Using PET-OMAD-S+D3(BJ) in UPET 0.3.1, the surface energy is calculated for one candidate after another, in order to find which of 15 films with (010) faces reaches 2.191 J/m² within 0.100 J/m². The values of mean nearest-neighbour distance from earlier calculations are collected in the following table.

\begin{tabular}{lrrr}
\hline
candidate & crystal structure & film & mean nearest-neighbour distance (Å) \\
\hline
Al5InP6(010) & Cm & 5.9 Å & 2.3452 \\
HfSnO4(010) & P2\_1/m & 6.9 Å & 1.9859 \\
Al4SbAs3(010) & Cm & 8.3 Å & 2.4546 \\
ZnCdSe2(010) & Cm & 8.3 Å & 2.4392 \\
Al2GaInN4(010) & Cm & 6.5 Å & 1.8731 \\
Cs2HfS3(010) & P2\_1/m & 7.7 Å & 2.6746 \\
Ta3N5(010) & Cmcm & 10.2 Å & 1.9512 \\
AlBN2(010) & Pmc2\_1 & 10.0 Å & 1.6493 \\
Sc3InN4(010) & C2/m & 4.8 Å & 2.1485 \\
La2MgTiO6(010) & P2\_1/c & 5.6 Å & 1.9930 \\
YIn2N3(010) & Immm & 9.6 Å & 2.2989 \\
MgZn3O4(010) & Cm & 4.9 Å & 1.8934 \\
MgZnCd2S4(010) & Cm & 10.0 Å & 2.3638 \\
CdSb(010) & Pbca & 12.2 Å & 2.7535 \\
HfTiO4(010) & P2\_12\_12 & 7.6 Å & 1.9031 \\
\hline
\end{tabular}

The choice is guided by earlier results for films with (010) faces: where the mean nearest-neighbour distance is larger, the surface energy mostly takes a smaller value.

1. Starting with YIn2N3(010), the calculated surface energy is 1.391 J/m².
2. Since the value is too low, a candidate with a smaller mean nearest-neighbour distance is chosen, namely La2MgTiO6(010) (1.9930 Å). The calculation gives 1.279 J/m².
3. The result for La2MgTiO6(010) moved away from the target, contrary to the rule of thumb. The mean nearest-neighbour distance is therefore not all that determines the result. The search continues. Since the value is too low, a candidate with a smaller mean nearest-neighbour distance is chosen, namely AlBN2(010) (1.6493 Å). The calculation gives 3.248 J/m².
4. The last two results suggest, by a linear estimate, a mean nearest-neighbour distance of about 1.8338 Å. Al2GaInN4(010) is closest among those left, at 1.8731 Å. It yields 2.212 J/m².

This lies within the tolerance, and the crystal is accordingly the one sought.